Using the unnamed code with r2SCAN+D3(BJ), we search for the pressure that brings the band gap of FeC5O5 (C2/c) to 3.860 eV within 0.010 eV. Calculations are available only at 0, 2, 4 and 6 GPa.

At 4 GPa, the result is 3.699 eV. Too low, but the trend is not yet known. A second run at 0 GPa yields 3.867 eV. With this result within tolerance, the search for 3.860 eV ends. An exact 3.860 eV would follow at about 0.17 GPa, interpolated between runs.